Which of 12 crystals of the NiAs type has a net spin moment per atom of 0.76 μB within 0.04 μB is determined by PBEsol calculations in Quantum ESPRESSO, one candidate at a time. Earlier calculations give the density of states near the Fermi level of each candidate, listed below.

| candidate | DOS within 0.2 eV of the Fermi level (states/eV per atom) |
|---|---|
| CoPd | 1.01 |
| CrSe | 0.72 |
| MnAs | 0.70 |
| FePd | 0.89 |
| MnN | 0.92 |
| FeSb | 0.92 |
| MnBi | 0.47 |
| CoCu | 1.00 |
| CoAg | 1.15 |
| FeAs | 0.90 |
| CrS | 0.77 |
| CoRh | 1.30 |

For crystals of the NiAs type, earlier results show that a higher density of states near the Fermi level mostly goes with a smaller net spin moment per atom, and the choice of candidates follows this.

The search begins with CrS, at 1.18 μB. The value is above the target. A candidate with a higher density of states near the Fermi level, CoCu at 1.00 states/eV per atom, gives 0.79 μB. This lies within tolerance, so this crystal is the one sought.